At which thickness of a film with (10-10) faces does the band gap of InP (wurtzite) come to 1.426 eV, within 0.040 eV? We answer this with PBE calculations in SIESTA. The geometries come from an earlier relaxation with LDA. We can only run the calculation at 3.6, 7.1, 10.7 and 14.2 Å.

To begin with, we calculate at 10.7 Å and get 1.294 eV.

This is below the target, and one point is not enough to show which way to move. A second run at 14.2 Å gives 1.202 eV.

Since the last step made things worse, the next run is on the other side, at 3.6 Å, and it gives 2.074 eV.

The target lies between the results at 3.6 Å and 10.7 Å, so we try 7.1 Å, which lies between them. It gives 1.420 eV.

This meets the target of 1.426 eV within the tolerance, so no further runs are needed.